**Selection of crystals of four elements by density of states near the Fermi level**

The search seeks, among 11 crystals of four elements, one with a density of states near the Fermi level of 0.44 states/eV per atom to within 0.01 states/eV per atom, calculating each candidate in turn with HSE12s in VASP. Structures had previously been relaxed with r2SCAN. Each candidate's mean atomic mass, known in advance, is given below.

```
candidate           mean atomic mass (u)
GeSb2Te2Se2 (R-3m)                 104.2
TaNbWC3 (P3m1)                      82.3
CoNiPdSi6 (P3m1)                    43.6
Sc2GeTe2Se2 (R-3m)                  82.2
CoNiRuSi6 (P3m1)                    43.0
CoNiPtSi6 (P3m1)                    53.5
CoNiIrSi6 (P3m1)                    53.2
TiNbWC3 (P3m1)                      60.1
GeBi2Te2Se2 (R-3m)                 129.1
HfNbWC3 (P3m1)                      81.9
ZrNbWC3 (P3m1)                      67.3
```

Candidates are selected according to a trend among crystals of four elements: earlier results show that a higher mean atomic mass mostly goes with a higher density of states near the Fermi level.

Calculation begins with CoNiIrSi6, whose density of states near the Fermi level is 0.18 states/eV per atom.

Since the value is too low, GeSb2Te2Se2 follows, with its higher mean atomic mass of 104.2 u. The result is 0.45 states/eV per atom.

This crystal meets the criterion, and the search concludes after two runs.